# A search of crystals of three elements for a target Young's modulus

We wish to identify which of 10 crystals of three elements comes within 5.00 GPa of a Young's modulus of 118.18 GPa. Each candidate is calculated separately in SevenNet with SevenNet-0. Earlier calculations have already given the volume per atom of every candidate. These values are collected in the following table.

```
candidate  structure  volume per atom (Å³)
PtRhO4          Cmmm                 11.13
Ga4P3F3           Cm                 17.87
CrGa2Fe       P4/mmm                 12.79
Nb3Co12Mo     P4/mmm                 12.06
Fe2Co2Ni         R3m                 11.23
GePb3S4       P4/mmm                 25.65
Mn2NiIr         C2/m                 11.56
Li7TiO6           R3                  9.33
HfTiC            R3m                 15.21
YScTe2          R-3m                 27.50
```

It helps to know a trend seen in earlier results for crystals of three elements: a larger volume per atom usually comes with a lower Young's modulus. We rely on this trend when picking candidates.

A first calculation is made for PtRhO4. The result is 179.93 GPa. This is too high, so we next choose a crystal with a larger volume per atom: Ga4P3F3, whose volume per atom is 17.87 Å³. It gives 46.67 GPa. A linear estimate from the last two results suggests a volume per atom of roughly 14.25 Å³. Among those left, HfTiC is the nearest, at 15.21 Å³. Its result is 116.75 GPa. This crystal meets the target within the tolerance, which concludes the search.